Looking among single layers for one with the wanted electron affinity

Among 12 single layers, I looked for one with an electron affinity of 5.56 eV to within 0.10 eV. The calculations were done with HSE06@PBE in GPAW, one candidate at a time. The relaxation of the structures was done separately, with PBE, before these calculations.

Here is the band gap of each candidate, as known from earlier calculations:

| candidate | band gap (eV) |
|---|---|
| Ca2ZnCl6 | 5.707 |
| Al3BN4 | 4.127 |
| AlN | 4.048 |
| InCl | 3.510 |
| SiGeSn2S8 | 1.498 |
| InBr | 3.071 |
| Ga3In3Te2Se4 | 2.004 |
| InI | 2.723 |
| ZrHf3S8 | 2.193 |
| Zr2SnS6 | 1.625 |
| Pt2TeS3 | 1.809 |
| PbSe | 1.717 |

What helps here is that, for single layers, earlier results show a larger band gap mostly going with a smaller electron affinity. I picked candidates on that basis. Starting with Al3BN4, the result was 2.10 eV. Since the result is below the target, I moved to a smaller band gap and took SiGeSn2S8 (1.498 eV), which gave 5.52 eV. That matches the target of 5.56 eV within the tolerance, so this is the crystal I was looking for. It took two runs to find it.